## Finding the right minimum optical phonon frequency among crystals with the half-Heusler structure

We want a crystal with a minimum optical phonon frequency of 75.66 cm⁻¹, within 3.00 cm⁻¹, from a list of 15 crystals with the half-Heusler structure. Method: PET-OMat-S, program: UPET 0.3.1, one candidate per run. The table below gives the mean nearest-neighbour distance of each candidate, taken from earlier calculations.

```
candidate  mean nearest-neighbour distance (Å)
BaHF                                      2.73
FeNiSb                                    2.54
AlCoCu                                    2.39
AlInPt                                    2.70
NbInPt                                    2.72
TaInPt                                    2.71
HfCoSi                                    2.50
InAuBi                                    2.99
NbFeBi                                    2.64
NiIrSi                                    2.41
NbGaPt                                    2.63
VFeSb                                     2.51
AlInSi                                    2.81
NiSiAs                                    2.46
CdHF                                      2.33
```

In earlier results for crystals with the half-Heusler structure, those with a larger mean nearest-neighbour distance mostly showed a lower minimum optical phonon frequency. So we lean on the mean nearest-neighbour distance when choosing. The first run is AlInPt, giving 154.42 cm⁻¹. Since the value exceeds the target, the next candidate is InAuBi, whose mean nearest-neighbour distance is larger at 2.99 Å. Its result is 77.72 cm⁻¹. So this crystal is the one the search was after. Done after two runs.